Search over biaxial strain in the (0001) plane for the minimum direct gap of ScInO3 (R3c)

At which biaxial strain in the (0001) plane does the minimum direct gap of ScInO3 (R3c) reach 2.92 eV, within 0.01 eV? Calculations with PBEsol in VASP 6.6.1 answer this. The available settings are limited to -2.4, -1.2, 0, +1.2 and +2.4 %.

The search starts at 0 %, which gives 2.85 eV. With the result too low and only one run so far, a second is made at -1.2 %: 2.92 eV. The target is reached at -1.2 %, with 2.92 eV. In total, two runs were needed.